The aim is to identify, among 9 crystals that contain aluminium, one with a formation energy of -0.514 eV/atom within 0.030 eV/atom. The candidates are calculated one after the other with PBE in GPAW 26.7.0. The table below lists the volume per atom of the candidates, as obtained in earlier calculations.

| candidate | structure | volume per atom (Å³) |
|---|---|---|
| Al2CoAu | Heusler | 14.082 |
| AlIn2Sb3 | I-4m2 | 33.906 |
| Al2InBSb4 | P3m1 | 28.470 |
| ScAl2BiO6 | R3 | 10.776 |
| Al5CuRuW | P4/mmm | 14.425 |
| Al2CoNi | P2_1 | 12.306 |
| AlGa2BAs4 | Pm | 21.094 |
| AlCuGeAs2 | Pmmm | 20.383 |
| AlCuPt2 | I-4m2 | 14.426 |

For crystals that contain aluminium, a larger volume per atom has mostly been found to go with a higher formation energy in earlier results, and the choice of the next candidate is guided accordingly.

The first candidate is Al5CuRuW, for which a formation energy of -0.294 eV/atom is obtained. A crystal with a smaller volume per atom is needed because the last value is too high. The choice falls on Al2CoNi (volume per atom 12.306 Å³), which gives -0.515 eV/atom. This crystal meets the target of -0.514 eV/atom within the tolerance and is thus the one that was sought. The search required two runs.